Which of these 8 films that contain gallium reaches a minimum direct gap of 1.70 eV (within 0.06 eV)? We check one candidate after another with HSE06 calculations in VASP.

Here is the mean nearest-neighbour distance of each candidate, taken from earlier calculations.

```
candidate           crystal structure    film  mean nearest-neighbour distance (Å)
AlGa2As2P(010)                   Imm2  11.9 Å                                 2.39
GaSiO3(11-20)                   P-31m   9.4 Å                                 1.76
ScGaN2(10-10)                    R-3m   5.4 Å                                 1.92
Ga2In3P5(100)                   I-4m2   4.0 Å                                 2.39
GaBN2(11-20)                     P3m1   5.7 Å                                 1.55
Ga4CdSb4S(11-20)                  R3m   8.6 Å                                 2.56
Al3Ga3Sb2As3P(010)                 Cm  12.3 Å                                 2.45
Al4GaAsP4(010)                     Cm   5.8 Å                                 2.35
```

In earlier results for films that contain gallium, the crystals with a smaller minimum direct gap were mostly the ones with a larger mean nearest-neighbour distance, so we use the mean nearest-neighbour distance to guide the search.

The first candidate, Ga2In3P5(100), gives 2.23 eV. Too high, so the next candidate should have a larger mean nearest-neighbour distance. We take Ga4CdSb4S(11-20) (2.56 Å) and get 1.71 eV. So this crystal matches within the tolerance, and the search stops here.